**Locating the biaxial strain in the (001) plane at which BaSrHfTiO6 (Pmm2) attains a prescribed mean nearest-neighbour distance**

Calculations with PET-MAD-S 1.6 in UPET are used to determine the biaxial strain in the (001) plane at which BaSrHfTiO6 (Pmm2) attains a mean nearest-neighbour distance of 2.12 Å, to within 0.01 Å. At our disposal are runs at the settings -4.5, -3, -1.5 and 0 % and at no others, and it is within this set that the answer has to be found.

A first calculation at −4.5 % yields 2.05 Å.

It is known that stretching a crystal usually moves its atoms apart. With the current value too low, this fixes the side on which the search must continue, and the run with −3 % returned 2.07 Å.

Drawing a straight line through the last two points, one expects the target near +0.8 %. The run at 0 %, the nearest setting to this, yields 2.12 Å.

That is close enough to 2.12 Å, so no further run is needed.

A complete record of the runs, listed in the order of their execution, is given in the table below.

| strain (%) | mean nearest-neighbour distance (Å) |
|---|---|
| −4.5 | 2.05 |
| −3 | 2.07 |
| 0 | 2.12 |